The question addressed here is which of 12 crystals that contain sulfur reaches a minimum direct gap of 3.749 eV, with a tolerance of 0.090 eV. It is answered by calculating the minimum direct gap with B1WC in VASP, candidate by candidate. The calculations start from structures that had already been relaxed at the r2SCAN level. The table below gives the known mean atomic mass for every candidate.

```
candidate   structure  mean atomic mass (u)
AuCSN             R3m                 63.76
AgCSN             R3m                 41.49
AlGa2Ag3S6       P31c                 56.87
BeAg2SnS4         I-4                 58.96
CuCSN             R3m                 30.41
SnS              Pnma                 75.38
LiCSN             R3m                 16.25
Li2BeSnS4         I-4                 33.73
Ga2TeSeS           Cc                 75.62
Cu2HgSiS4      Pmn2_1                 60.50
Ag4SiGeS6          P1                 60.38
BeAu2SnS4         I-4                 81.24
```

The search is guided by earlier results for crystals that contain sulfur: in these, a higher mean atomic mass is mostly accompanied by a smaller minimum direct gap.

The initial calculation, for Cu2HgSiS4, returns 1.595 eV.

Too low. The search turns to CuCSN, whose mean atomic mass of 30.41 u is lower, and finds 3.700 eV.

This is close enough to the target of 3.749 eV, and the search concludes with this crystal after two runs.